## Search among crystals that contain silicon for a specified estimated Vickers hardness

The question addressed here is which of 13 crystals that contain silicon reaches an estimated Vickers hardness of 5.55 GPa, with a tolerance of 0.20 GPa. It is answered by calculating the estimated Vickers hardness with MACE-MPA-0 in MACE 0.3.16, candidate by candidate. Previous calculations give the following values of the formation energy for the candidates.

\begin{tabular}{lr}
\hline
candidate & formation energy (eV/atom) \\
\hline
Si3Sn5 (P3m1) & 0.1526 \\
Si9Sn5 (R3m) & 0.1485 \\
Si4SnC5 (I-4m2) & -0.0361 \\
Si8Ge3Sn (P3m1) & 0.0611 \\
Si8Ge7C (F-43m) & 0.1376 \\
Si5Ge2Sn2C (Cm) & 0.1852 \\
Si6GeSn (P-42m) & 0.0754 \\
Si2Ge3Sn2C (Pmm2) & 0.2359 \\
Si11Ge (Cm) & 0.0014 \\
Si14GeC (Pm) & 0.1073 \\
SiGe (zinc blende) & 0.0272 \\
Si7Sn (P-43m) & 0.0784 \\
Si5Sn (Imm2) & 0.0695 \\
\hline
\end{tabular}

Among crystals that contain silicon, earlier results indicate that a higher formation energy mostly goes with a lower estimated Vickers hardness. The choice of candidates follows this trend.

The first candidate is Si3Sn5, whose estimated Vickers hardness comes out as 2.50 GPa. Too low. The search turns to Si7Sn, whose formation energy of 0.0784 eV/atom is lower, and finds 5.98 GPa. Too high, so Si8Ge7C is tried next, with a higher formation energy of 0.1376 eV/atom. Its result is 5.51 GPa. The result is within the tolerance, and the search ends with this crystal.